## Screening films with (11-20) faces for a target surface energy

This brief records a search among 13 films with (11-20) faces for a surface energy of 0.32 J/m² (tolerance 0.06 J/m²). Each candidate is calculated in turn with VASP at the r2SCAN level. The table below lists the mean nearest-neighbour distance of each candidate, taken from previous calculations.

| candidate | crystal structure | film | mean nearest-neighbour distance (Å) |
|---|---|---|---|
| GaInAs2(11-20) | R3m | 8.3 Å | 2.4880 |
| ScAl3N4(11-20) | P3m1 | 8.0 Å | 1.8692 |
| MgHgTe2(11-20) | R3m | 6.9 Å | 2.7652 |
| ZrHfSe4(11-20) | R-3m | 7.4 Å | 2.6398 |
| Ga2BAs3(11-20) | P3m1 | 5.8 Å | 2.2460 |
| CuRhO2(11-20) | R-3m | 4.6 Å | 1.8580 |
| AlBPN(11-20) | P3m1 | 7.9 Å | 1.7087 |
| YTlS2(11-20) | R-3m | 4.0 Å | 2.7049 |
| GaInSb2(11-20) | R3m | 8.9 Å | 2.6973 |
| AlInSbP(11-20) | P3m1 | 4.2 Å | 2.4281 |
| Zr(11-20) | hcp | 9.6 Å | 3.0604 |
| CaSi2(11-20) | R-3m | 7.6 Å | 2.5397 |
| Ni2MoSi3(11-20) | R3m | 7.5 Å | 2.2975 |

The selection is guided by a trend seen in earlier results for films with (11-20) faces: those with a larger mean nearest-neighbour distance tend to have a lower surface energy. CuRhO2(11-20) is calculated first. Its surface energy is 1.59 J/m². The result is too high, so a crystal with a larger mean nearest-neighbour distance is taken next: ZrHfSe4(11-20), with a mean nearest-neighbour distance of 2.6398 Å. It gives 0.32 J/m². This crystal therefore meets the requirement, and the search concludes after two runs.